### Setting the mean nearest-neighbour distance of Si4GeSnN8 (Pm) through the biaxial strain in the (001) plane

At what biaxial strain in the (001) plane does the mean nearest-neighbour distance of Si4GeSnN8 (Pm) reach 1.760 Å, to within 0.001 Å? This is answered with a series of GFN1-xTB calculations in tblite. Calculations can be carried out only at -3, -2, -1 and 0 %, so any answer is restricted to these settings.

A first calculation at 0 % returns 1.769 Å. Because stretching a crystal usually moves its atoms apart and the current value is too high, the workflow selects -2 % as the next setting. It returns 1.760 Å. As this falls within the tolerance, the search is complete after two runs.